Screening of crystals that contain phosphorus for a target effective electron mass

Among 11 crystals that contain phosphorus, a crystal with an effective electron mass of 0.344 mₑ, within 0.010 mₑ, is sought. Candidates are calculated one after the other with AM05 in SIESTA. All calculations were performed on structures previously relaxed with r2SCAN.

Earlier calculations provide the band gap of every candidate, as shown below.

<table>
<tr><th>candidate</th><th>band gap (eV)</th></tr>
<tr><td>GaIn5As2P4 (P1)</td><td>0.46</td></tr>
<tr><td>In3AsP2 (Cc)</td><td>0.39</td></tr>
<tr><td>Al4GaAsP4 (R3m)</td><td>1.36</td></tr>
<tr><td>Ga2InAsP2 (Cc)</td><td>0.98</td></tr>
<tr><td>Sr2InPO6 (P4/mmm)</td><td>0.37</td></tr>
<tr><td>GaAlP2 (Pmc2_1)</td><td>1.37</td></tr>
<tr><td>ZnGeP2 (I-42d)</td><td>1.24</td></tr>
<tr><td>GaIn2AsP2 (Cc)</td><td>0.63</td></tr>
<tr><td>AlGaIn3P5 (Imm2)</td><td>1.24</td></tr>
<tr><td>AlGa4P5 (R3m)</td><td>1.56</td></tr>
<tr><td>BaHfP2O8 (P-3m1)</td><td>4.36</td></tr>
</table>

The selection is guided by a trend seen in earlier results for crystals that contain phosphorus: where the band gap is larger, the effective electron mass is mostly larger as well.

A first calculation was made for GaAlP2, giving 0.309 mₑ. To bring the result up, a candidate with a larger band gap is needed. The next calculation is for AlGa4P5, with a band gap of 1.56 eV, and gives 0.348 mₑ. With this result, the crystal sought is identified, and the search is stopped.